Among 10 crystals of three elements, we look for one whose effective electron mass comes to 5.326 mₑ, allowing 0.030 mₑ either way. We calculate the effective electron mass with mBJ in VASP, one crystal at a time. These calculations did not relax the structures themselves. The structures had already been relaxed with PBE. The table below lists the minimum direct gap of each candidate, known from earlier calculations.

```
candidate,structure,minimum direct gap (eV)
HfSi2O6,C222,7.78
LiBiO3,C2/c,1.91
YIn2N3,Immm,1.49
TaSbO5,I4mm,3.36
K2CuSb,Cmcm,1.87
YAgO2,R-3m,3.64
Hf3Si3N8,P-6,3.31
SnSiO4,P2_1,4.53
ZnCd2Te3,Cm,1.72
Hf3Ge3N8,Imm2,2.03
```

When we choose among the candidates, a pattern from earlier results helps. In crystals of three elements, those with a larger minimum direct gap mostly also have a larger effective electron mass.

We begin the search with YAgO2. The result is 0.452 mₑ. Since the value is too low, a crystal with a larger minimum direct gap is chosen next. This is HfSi2O6, with 7.78 eV, and it gives 5.334 mₑ. HfSi2O6 meets the target with 5.334 mₑ. The search took two runs.